Target: a mean nearest-neighbour distance of 1.986 Å for LaYAl2O6 (R32), within 0.001 Å. I vary the biaxial strain in the (0001) plane and calculate with PBE, using CP2K 2026.2. I have no settings other than -2.4, -1.6, -0.8 and 0 % to work with.

Starting point 0 %. Result: 2.005 Å. I need to correct a value that is too high. Given that stretching a crystal usually moves its atoms apart, the setting to try is -0.8 %. It yields 1.995 Å. A linear estimate gives about -1.52 %. I take -1.6 %, the nearest setting, and get 1.986 Å. This result is within the tolerance, so no further runs are needed.